AlRu (CsCl type): density against pressure

At which pressure does the density of AlRu (CsCl type) reach 7.951 g/cm³, within 0.020 g/cm³? Calculations with WC in SIESTA 5.4.2 answer this. Calculations can be done for 0, 2.5, 5 and 10 GPa and for no other setting.

The first run, at 10 GPa, gives 8.296 g/cm³. The current value is too high. The next setting follows from physics, because pressure raises the density. We choose 5 GPa. It yields 8.136 g/cm³. A straight line through the last two runs reaches the target at about −0.8 GPa. The nearest available setting is 0 GPa. It gives 7.951 g/cm³. This is within the tolerance of the target, 7.951 g/cm³. The search ends here, after three runs.